# Target minimum direct gap for Cd6TeSe5 (Cm): a scan over biaxial strain in the (010) plane

The target is a minimum direct gap of 0.745 eV for Cd6TeSe5 (Cm), with a tolerance of 0.010 eV. The setting varied is the biaxial strain in the (010) plane. Each run uses r2SCAN in GPAW. Only the settings 0, +0.75, +1.5 and +2.25 % were available for the runs.

A first calculation at 0 % returns 0.823 eV.

Since the first setting lies at one end of the range, a result that is too high leaves only one side open. The search moves to +0.75 %. This run gives 0.744 eV. This is close enough to the target value of 0.745 eV. The search therefore ends.